Search among 9 crystals with the wurtzite structure for one with a band gap of 1.26 eV, with a tolerance of 0.07 eV. The band gap of each candidate is calculated in turn, with WC in FLEUR. Before these calculations, all crystal structures had been relaxed with r2SCAN.

The mean atomic mass of each candidate is already known and is listed below.

\begin{tabular}{lr}
\hline
candidate & mean atomic mass (u) \\
\hline
HgS & 116 \\
ZnS & 49 \\
GaSb & 96 \\
GaP & 50 \\
GaN & 42 \\
ZnSe & 72 \\
InAs & 95 \\
GaAs & 72 \\
TaN & 97 \\
\hline
\end{tabular}

Earlier results for crystals with the wurtzite structure show that those with a higher mean atomic mass mostly have a smaller band gap. This guides the choice among the candidates. The search starts with ZnSe, whose band gap comes out at 1.18 eV. With the value too low, ZnS comes next for its lower mean atomic mass of 49 u, and it gives 2.05 eV. Too high. Next is GaP, which has a higher mean atomic mass (50 u), giving 1.27 eV. This is the crystal we were looking for, so the search stops here.